**Selection of a crystal by effective electron mass from crystals that contain indium**

Which of 10 crystals that contain indium has an effective electron mass of 1.10 mₑ, within 0.01 mₑ? To answer this, WC calculations in SIESTA were run for one candidate at a time. Values of band gap for all candidates were available from earlier calculations and are tabulated below.

| candidate | band gap (eV) |
|---|---|
| Zn2Al3InO8 (R-3m) | 2.76 |
| GaInBi2O6 (R3) | 2.90 |
| Sc3InN4 (Pm-3m) | 0.42 |
| AlInAs2 (I-42d) | 0.81 |
| ZnAlInO4 (R3m) | 1.88 |
| InAlSb2 (I-42d) | 0.58 |
| Zn2AlInO5 (P6_3/mmc) | 1.71 |
| AlGa3In2N6 (P31m) | 1.22 |
| AlInS3 (R3c) | 1.44 |
| Al3InP4 (R3m) | 1.06 |

Among crystals that contain indium, a larger band gap had mostly gone with a larger effective electron mass in earlier results. The search used this as a guide, within crystals that contain indium only.

The first calculation, for AlGa3In2N6, returned 0.13 mₑ. Since the value fell short of the target, GaInBi2O6 was chosen for its larger band gap of 2.90 eV. Its result was 1.10 mₑ. This was the crystal sought, and the search for 1.10 mₑ ended after two runs.